This section follows a search among 8 crystals of space group Imm2 that contain carbon for a longitudinal speed of sound of 5.7 km/s, within 0.2 km/s, in which the candidates are calculated one at a time with PBEsol in VASP. The candidates are listed below together with their mean atomic mass, which is known already.

| candidate | mean atomic mass (u) |
|---|---|
| SiC3 | 16.03 |
| Si3C | 24.07 |
| SiC | 20.05 |
| SiSnC2O8 | 24.90 |
| TaMoC2 | 75.23 |
| TaNbC2 | 74.47 |
| Ta2SeC | 113.22 |
| Hf4NbC3N2 | 87.09 |

Earlier results for crystals of space group Imm2 that contain carbon show that those with a higher mean atomic mass mostly have a lower longitudinal speed of sound. This guides the choice among the candidates.

1. For the first candidate, SiC, the longitudinal speed of sound is found to be 11.1 km/s.
2. To bring the result down, a crystal with a higher mean atomic mass is chosen, namely TaMoC2 at 75.23 u, and it yields 7.2 km/s.
3. The last two results, read as a straight line, place the target at a mean atomic mass of about 96.45 u. This points to Hf4NbC3N2, the nearest of the remaining candidates at 87.09 u, which gives 6.6 km/s.
4. Taking the last two results as lying on a straight line, one expects the target near a mean atomic mass of 104.88 u. We therefore calculate Ta2SeC, whose mean atomic mass of 113.22 u is the closest left, and obtain 5.7 km/s.

The value lies within the tolerance, so this is the crystal the search was meant to find.